Our task concerns TiAlMo6 (Pm-3). We look for the strain along [111] under uniaxial stress at which its transverse strain is -0.80 %, within 0.10 %. The calculations use RPBE and run in SIESTA. Keep in mind that only a few settings are available. They are -3, -1.5, +1.5 and +3 %.

First we try -3 %. We obtain 1.10 %. The current value is too high. Here the physics helps, since a crystal that is stretched in one direction usually shrinks across it. The next setting is therefore +1.5 %. It gives -0.50 %.

A linear estimate from the last two runs points to about +2.3 %. We cannot use that exact value. The closest setting is +3 %, and it gives -0.99 %. Between +1.5 % and +3 % there are no more settings to try. The target of -0.80 % sits between their two results. Both results fall outside the tolerance. We report +3 % as the closest, with -0.99 %. A straight line through both results meets the target near +2.4 %.